**Selection from films with (010) faces by net spin moment per atom**

To find which of 11 films with (010) faces reaches a net spin moment per atom of 0.65 μB within 0.03 μB, the net spin moment per atom is calculated for one candidate after another with PBEsol in the unnamed code. The table lists the mean nearest-neighbour distance of every candidate, taken from earlier calculations.

\begin{tabular}{lrrr}
\hline
candidate & crystal structure & film & mean nearest-neighbour distance (Å) \\
\hline
Ti2Ru2SO7(010) & – & 13 Å, S at the surface & 1.93 \\
Ti2CrN3(010) & Immm & 8.3 Å & 2.02 \\
Fe2CoNi3B3(010) & – & 8 Å, Co at the surface & 2.03 \\
NiWO4(010) & P2/c & 16.9 Å & 1.85 \\
CoNiRu(010) & P2\_1/m & 3.8 Å & 2.36 \\
Fe2Co(010) & Fmmm & 4.0 Å & 2.36 \\
TaVO4(010) & Cmmm & 10.0 Å & 1.94 \\
Mn2CoNiP2(010) & P2\_1/m & 6.8 Å & 2.22 \\
MnFeP2(010) & Pmn2\_1 & 5.2 Å & 2.25 \\
NiCu2Pt(010) & Cm & 5.3 Å & 2.45 \\
CuWO4(010) & P2/c & 5.5 Å & 1.86 \\
\hline
\end{tabular}

Trend from earlier results, limited to films with (010) faces: larger mean nearest-neighbour distance, mostly larger net spin moment per atom. Candidates are picked accordingly. First calculated: TaVO4(010), at 0.31 μB. The result falls short of the target. Next is a crystal with a larger mean nearest-neighbour distance, Fe2CoNi3B3(010) (2.03 Å), which gives 0.64 μB. It matches the target of 0.65 μB. Search complete after two runs.